Which strain along [001] under uniaxial stress brings the mean nearest-neighbour distance of Zn2PbBi (Pm) to 2.7809 Å, within 0.0010 Å? PET-OMat-S calculations in UPET give the answer. Runs are possible only at -1.6, -0.8, +0.8 and +1.6 %.

The search starts at +0.8 %, which gives 2.7940 Å. Stretching a crystal usually moves its atoms apart. With the current value too high, the next setting is -1.6 %, which yields 2.7762 Å. The linear estimate from the last two runs is about -0.97 %, so the next run is at -0.8 %, the nearest setting: 2.7812 Å. That is close enough to the target of 2.7809 Å, and the search stops after three runs.